Reaching a target density of states near the Fermi level in PtRu (WC type) by varying the biaxial strain in the (11-20) plane

The aim is to find the biaxial strain in the (11-20) plane at which the density of states near the Fermi level of PtRu (WC type) reaches 1.50 states/eV per atom, within 0.01 states/eV per atom. Calculations with r2SCAN in GPAW are used to answer this. Runs can be performed at -3, -1.5, 0, +1.5 and +3 %, and at no settings in between.

At 0 %, the first calculation gives a value of 1.34 states/eV per atom. The result falls short of the target, and one run is not enough to tell which way to go. At −3 %, the second run yields 1.21 states/eV per atom.

According to a straight line through the previous two runs, the target lies at about +3.7 %. At +3 %, the setting closest to this, the calculation gives 1.49 states/eV per atom. Since this falls within the tolerance, the search is finished.